We search 17 crystals that contain gallium for a minimum direct gap of 1.5 eV, within 0.1 eV, calculating one candidate at a time with WC in SIESTA 5.4.2.

The table below collects the volume per atom of each candidate, as earlier calculations give it.

```
candidate           volume per atom (Å³)
Ga6AsP5 (C222)                      21.0
GaAlSb2 (P3m1)                      29.4
Ga4As3P (P-43m)                     22.6
Al3GaSb4 (P-43m)                    29.5
Ga3InO6 (Cm)                        11.6
Ga2In2AsP3 (Pmm2)                   23.7
GaN (wurtzite)                      11.5
GaInO3 (P6_3/mmc)                   11.8
GaIn2P3 (I-4m2)                     24.0
AlGa5N6 (P3m1)                      11.4
Al4GaAsP4 (R3m)                     21.2
Ga5InAs3P3 (P3m1)                   22.6
AlGa2Sb3 (I-4m2)                    29.2
Ga2HgS4 (I-4)                       22.5
ScGa2InSe6 (R3)                     23.4
Al3GaFe2 (C2)                       12.7
Ga3CuP2Te2 (P-4m2)                  23.8
```

If we look at earlier results for crystals that contain gallium, a larger volume per atom mostly comes with a smaller minimum direct gap. We choose the next candidate with that in mind.

We start with Ga2In2AsP3, and its minimum direct gap comes out at 0.6 eV. The result is below the target, so we go for a smaller volume per atom. With Al3GaFe2, at 12.7 Å³, we get 0.6 eV. Too low. We move to a smaller volume per atom and take AlGa5N6, whose volume per atom is 11.4 Å³. It gives 2.1 eV. A straight line through the last two results aims at a volume per atom near 11.9 Å³. So we run GaInO3, whose volume per atom of 11.8 Å³ is the closest left, and get 1.5 eV. This crystal fits 1.5 eV, and the search ends here after four runs.